We search for the biaxial strain in its plane at which the film height of Nb2VMo3S12 (single layer) reaches 3.139 Å within 0.005 Å, computing each run with MACE-MPA-0 in MACE. The setup permits runs at -3, -1.5, 0, +1.5 and +3 %. No intermediate or further settings enter the calculation.

The first run, at 0 %, gives 3.162 Å. We are above the target and do not yet know the direction, so we probe -1.5 %. The result is 3.192 Å. Drawing a straight line through the last two results, we expect the target at about +1.1 %. The run at +1.5 %, the nearest setting, yields 3.139 Å. The result meets the target of 3.139 Å within the tolerance, so the search stops here.